I looked for the volume per atom at which the pressure of Ni (Pm-3m) hits 6 GPa (tolerance 1 GPa), using RPBE in the unnamed code. Runs are only available at 11.968, 12.489, 13.009, 13.53 and 14.57 Å³.

At 14.57 Å³ the result is -11 GPa.

So far the result is too low. Because a smaller volume means a higher pressure, the setting moves to 13.009 Å³, which gives 0 GPa.

The last two runs, joined by a straight line, put the target near 12.16 Å³. The closest available, 11.968 Å³, gives 13 GPa.

Drawing a straight line through the last two results gives about 12.53 Å³. At 12.489 Å³, the closest setting, the result is 6 GPa.

This is within the tolerance, and the search is done.

Every run above is in the table below, in the order it was made.

```
volume per atom (Å³)  pressure (GPa)
14.57                            -11
13.009                             0
11.968                            13
12.489                             6
```